Here it is shown how one of 10 crystals of space group P3m1 that contain phosphorus can be found with an effective hole mass within 0.007 mₑ of 0.345 mₑ. Each calculation is made with mBJ in VASP and covers a single candidate. A different method, PBEsol, had been used to relax the crystal structures before these calculations were made.

Earlier calculations have provided the minimum direct gap of all candidates. They are collected in the following table.

| candidate | minimum direct gap (eV) |
|---|---|
| AlGaInP3 | 2.004 |
| In3As2P | 0.837 |
| Al2GaSb2P | 0.799 |
| AlInP2 | 2.385 |
| Al2AsP | 2.643 |
| Al3As2P | 2.948 |
| Ga3As2P | 1.877 |
| AlBP2 | 1.921 |
| B3SbAsP | 2.000 |
| GaAlP2 | 2.521 |

Earlier results for crystals of space group P3m1 that contain phosphorus show that those with a larger minimum direct gap mostly have a larger effective hole mass. This is used to guide the choice of the next candidate.

To begin with, the effective hole mass of Al2AsP is calculated. It is 0.398 mₑ.

A smaller minimum direct gap should bring the value down, so AlGaInP3 is chosen, with 2.004 eV. Its result is 0.347 mₑ.

The crystal that was sought has thus been found.